We are looking for a crystal among 10 crystals that contain indium whose band gap is 0.14 eV, to within 0.03 eV. Each candidate is calculated with PBE+D3(BJ) in Quantum ESPRESSO, one after the other. Before these calculations, the structures had already been relaxed with PBEsol. The following table lists the mean atomic mass of each candidate, known before the search.

| candidate | structure | mean atomic mass (u) |
|---|---|---|
| In2CuAgSe4 | I-4 | 89.62 |
| AlGaIn2Sb4 | R3m | 101.67 |
| GaInP2 | R3m | 61.62 |
| Zn3AlInO6 | R3m | 39.45 |
| In2O3 | P-3m1 | 55.53 |
| Ga2InAs3 | P3m1 | 79.84 |
| Al3GaInBP6 | Cm | 38.51 |
| Ga2In2AsP3 | R3m | 67.12 |
| InP | zinc blende | 72.90 |
| In4Ag3Bi | Pm | 123.98 |

Within crystals that contain indium, earlier results link a higher mean atomic mass to a smaller band gap in most cases. This relation shapes the choice of candidates.

Our first calculation was for In4Ag3Bi. Its band gap is 0.00 eV.

Too low. We therefore moved to a lower mean atomic mass and took AlGaIn2Sb4, with 101.67 u. It yields 0.00 eV.

Since the value is too low, we picked In2CuAgSe4, which has a lower mean atomic mass of 89.62 u. The result is 0.00 eV.

This falls short of the target. A candidate with a lower mean atomic mass is needed, and Ga2InAs3, with a mean atomic mass of 79.84 u, gives 0.00 eV.

That is too low, so the next candidate should have a lower mean atomic mass. We chose Ga2In2AsP3, whose mean atomic mass is 67.12 u, and it gives 0.15 eV.

This is within the tolerance, so this crystal is the one sought.